To find out which biaxial strain in the (001) plane gives Li5PS4Cl2 (Amm2) an effective hole mass of 1.444 mₑ, within 0.006 mₑ, we carry out a series of PBE calculations in CP2K. Calculations are available only at the following settings: -1, -0.5, 0 and +0.5 %.

We begin at 0 % and obtain 1.400 mₑ. The value is below the target, but a single run does not show the direction, so we try -0.5 % next and obtain 1.352 mₑ. From a linear estimate based on the last two runs, the target should be reached near +0.46 %. The closest setting we can use is +0.5 %, and it yields 1.445 mₑ. Since this agrees with 1.444 mₑ within the tolerance, the search is complete after three runs.